Biaxial strain in the (10-10) plane and the maximum zone-centre phonon frequency without LO shift of ZnTe (wurtzite)

The biaxial strain in the (10-10) plane is sought at which the maximum zone-centre phonon frequency without LO shift of ZnTe (wurtzite) comes to 179.05 cm⁻¹, to within 0.90 cm⁻¹. Runs use PBEsol with the unnamed code. The answer is limited to the computed settings, which are -2.4, -1.2, 0, +1.2 and +2.4 %.

First run: 0 %, giving 182.52 cm⁻¹. The value lies above the target, and a probe at -2.4 % follows to find the direction. It returns 194.08 cm⁻¹. A straight line through the last two runs reaches the target at about +0.7 %. The nearest available setting, +1.2 %, gives 179.43 cm⁻¹. This satisfies the tolerance. No more settings are tried.